Si2GeN4 (R3m): finding the strain along [1-100] under uniaxial stress that gives the wanted minimum direct gap

Question: at which strain along [1-100] under uniaxial stress does the minimum direct gap of Si2GeN4 (R3m) reach 2.77 eV, within 0.02 eV? Calculations with GFN1-xTB in tblite are used to find out. Runs can be done only at -2.4, -1.2, 0, +1.2 and +2.4 %.

The first setting tried is 0 %, which gives 2.90 eV. With the value above target, the next run goes to +1.2 % to see the trend. It gives 2.77 eV. With 2.77 eV at +1.2 %, the search ends.